# Search for the strain along [010] under uniaxial stress at which Lu2ScAlO6 (C2/m) reaches a target effective hole mass

Runs with r2SCAN+D3(BJ)-ATM in the unnamed code determine at which strain along [010] under uniaxial stress the effective hole mass of Lu2ScAlO6 (C2/m) comes to 1.17 mₑ, within 0.01 mₑ. The crystal structures had been relaxed with r2SCAN before these calculations. Calculations can be run at -3, -1.5, 0, +1.5 and +3 % only.

The first run, at 0 %, gives 1.30 mₑ. Too high. With one run the direction is unknown, so a second run is made at -3 %: 1.17 mₑ. This is within the tolerance. The search is complete after two runs.